Target: a volume per atom of 10.237 Å³ for SiC (P6_3mc), within 0.080 Å³. Parameter: share of Si replaced by Ge. Method: PET-MAD-S 1.6+D3(BJ) in UPET. Calculations are available only at the following settings: 0, 25, 50, 75 and 100 %.

The first run, at 50 %, gives 11.018 Å³.

This is above the target. Since one run does not show which direction to take, a second run is made at 100 %. It gives 11.805 Å³.

A straight line through the last two points meets the target at about 0 %, so the next run is at 0 %, the nearest available setting. It gives 10.246 Å³.

This meets the target of 10.237 Å³ within the tolerance, and the search stops here.